### A search through crystals of space group Imm2 for a wanted value of maximum atomic spin moment

Among 12 crystals of space group Imm2, one with a maximum atomic spin moment of 1.1 μB, within 0.1 μB, is to be found. Candidates are calculated one by one with r2SCAN in VASP. These calculations start from structures that had already been relaxed with PBE. Earlier calculations give the density of states near the Fermi level of each candidate, listed in the table below.

| candidate | DOS within 0.2 eV of the Fermi level (states/eV per atom) |
|---|---|
| BaSrRu2O6 | 0.3 |
| MnCrTe2 | 0.5 |
| ZrTiCrN3 | 0.3 |
| CoCuRu | 0.9 |
| ZrTi2TaVN5 | 0.4 |
| Zn2CrTe3 | 0.4 |
| TaCrN2 | 0.3 |
| HfVAsP | 0.3 |
| TiWO4 | 0.2 |
| HfTiVN3 | 0.4 |
| Sr2IrS2O2 | 0.3 |
| MnCrSe2 | 0.5 |

For crystals of space group Imm2, earlier results suggest that the maximum atomic spin moment tends to be larger when the density of states near the Fermi level is higher. We let this guide the search. We start with TaCrN2. The calculation gives 1.4 μB. We are above the target, so we move to TiWO4, with a lower density of states near the Fermi level of 0.2 states/eV per atom. Its result is 1.1 μB. The result fits the target of 1.1 μB, so this is the crystal we wanted. In all, the search took two runs.